**Target mean nearest-neighbour distance for Si3Ge2SnC2 (Cmm2): search over the pressure**

This section finds the pressure that gives Si3Ge2SnC2 (Cmm2) a mean nearest-neighbour distance of 2.067 Å. The tolerance is 0.002 Å. r2SCAN calculations in VASP are used. Calculations can be done at 0, 2.5, 5 and 7.5 GPa only.

We start at 0 GPa. The result is 2.081 Å. The current result is too high. It is known that pressure usually brings the atoms closer together. This points to 5 GPa, which gives 2.055 Å. Drawing a straight line through the last two results gives about 2.7 GPa. At 2.5 GPa, the nearest setting, the result is 2.067 Å. The result meets the target of 2.067 Å within the tolerance. The search ends after three runs.